Using the unnamed code with PBEsol, I searched for the share of Si replaced by Ga at which the density of states near the Fermi level of HfSi2 (Cmcm) comes to 0.208 states/eV per atom, within 0.009 states/eV per atom. The settings we could run are 0, 2.78, 5 and 12.5 %. Nothing in between was computed.

First run at 2.78 %: 0.229 states/eV per atom. That's too high, and one run doesn't show which way to go, so the next is at 5 %. It gives 0.228 states/eV per atom. Still short of the target in the right direction, so I continued to 12.5 % and got 0.183 states/eV per atom. No setting hits the target. 5 % and 12.5 % are neighbours and their results bracket 0.208 states/eV per atom, yet both fall outside the tolerance. Best of the two is 5 % at 0.228 states/eV per atom. Interpolating linearly, the target would be reached near 8.3 %.